Which of these 13 crystals that contain titanium has a Sommerfeld coefficient of 3.7 mJ/(K²·mol of atoms), within 0.1 mJ/(K²·mol of atoms)? We calculate the Sommerfeld coefficient for one candidate at a time, using PBEsol+DMFT in w2dynamics 1.1.5 on the bands of Quantum ESPRESSO 7.5. Keep in mind that the structures were first relaxed with r2SCAN, and only then were the values calculated with another method. The DMFT results are for the paramagnetic state at 600 K.

Earlier calculations give us the quasiparticle mass enhancement of every candidate, listed here:

| candidate | structure | mass enhancement |
|---|---|---|
| ZrTiSi3Ge | C2 | 1.059 |
| TiTaSi2C4 | P3m1 | 1.017 |
| Ti3Ta3SiGe2 | P-62m | 1.113 |
| Ti3CN2 | Immm | 1.136 |
| ZrTiW2N2 | Amm2 | 1.039 |
| TiAlCu | Imma | 1.419 |
| TiGa5Cu2 | I4/mmm | 1.079 |
| Ti2TaWSi4 | Pmm2 | 1.085 |
| Ti2CoRuSb2 | R3m | 1.204 |
| Y3TiN4 | Cmmm | 1.109 |
| ZrTi2NbN4 | P4/mmm | 1.162 |
| Ti3Al2Mo | P-3m1 | 1.177 |
| ZrTiGe | P-62m | 1.118 |

Here is a helpful pattern from earlier results: among crystals that contain titanium, the quasiparticle mass enhancement and the Sommerfeld coefficient mostly rise together. So we let the quasiparticle mass enhancement guide our choice.

We start with ZrTiGe. Its Sommerfeld coefficient comes out as 1.6 mJ/(K²·mol of atoms).

We are below the target, which points to a larger quasiparticle mass enhancement. The next candidate is TiAlCu, with a quasiparticle mass enhancement of 1.419, and it gives 5.4 mJ/(K²·mol of atoms).

Since the result is too high, the next candidate should have a smaller quasiparticle mass enhancement. We take Ti2CoRuSb2 (1.204) and get 2.6 mJ/(K²·mol of atoms).

This search ends without finding the crystal we wanted. According to the results so far and the rule we used to choose candidates, its quasiparticle mass enhancement should lie between 1.204 and 1.419. None of the untried candidates has a quasiparticle mass enhancement in that range. Over all three runs, the closest result was the one for Ti2CoRuSb2, at 2.6 mJ/(K²·mol of atoms).